**Finding the strain along [11-20] under uniaxial stress at which Se (P3_221) reaches a target volume per atom**

At which strain along [11-20] under uniaxial stress does the volume per atom of Se (P3_221) come to 26.523 Å³, within 0.010 Å³? This was determined from r2SCAN+D3(BJ) calculations in GPAW 26.7.0. Within this study, runs can be made at -2.25, -1.5, -0.75 and 0 % and at no other setting.

We started at 0 %, which gives 26.611 Å³. At this stage the result was too high. It is known that stretching a crystal usually gives it more volume, so −0.75 % was chosen next, giving 26.526 Å³. Since this result is within the tolerance, no further runs were needed. In total, the search took two runs.